For ZnAl2SnO6 (P-3m1), the aim is a minimum optical phonon frequency of 58 cm⁻¹ within 1 cm⁻¹, reached by varying the biaxial strain in the (0001) plane. The runs use SevenNet-l3i5+D3(BJ) in SevenNet. Calculations are available only at the settings -2, -1, 0, +1 and +2 %.

The search begins at 0 %, where the result is 60 cm⁻¹. As the value exceeds the target and the direction of change is not yet known, a further run at +2 % is made. It yields 71 cm⁻¹. The last step moved in the wrong direction, so the next run is made on the other side, at -2 %. It gives 50 cm⁻¹. The runs at -2 % and 0 % enclose the target. An intermediate setting, -1 %, gives 55 cm⁻¹. Between the neighbouring settings -1 % and 0 % the result passes the target of 58 cm⁻¹, yet neither value is within the tolerance. The best available approximation is 0 %, which gives 60 cm⁻¹. Linear interpolation places the target at roughly -0.4 %.